Goal for Ba2TaGaO6 (P4/mmm): find the biaxial strain in the (100) plane that gives a density of 7.541 g/cm³, to within 0.020 g/cm³. Runs are done in VASP 6.6.1 at the PBEsol level. We can set up runs at -1.2, 0, +1.2 and +2.4 % and at no other setting.

Run 1, at 0 %, yields 7.790 g/cm³.

Current value too high. As stretching a crystal usually lowers its density, +1.2 % is the setting to try now. It gives 7.661 g/cm³.

A straight line through the last two runs reaches the target at about +2.3 %. The nearest available setting is +2.4 %, which gives 7.532 g/cm³.

This meets the target of 7.541 g/cm³. Search ends.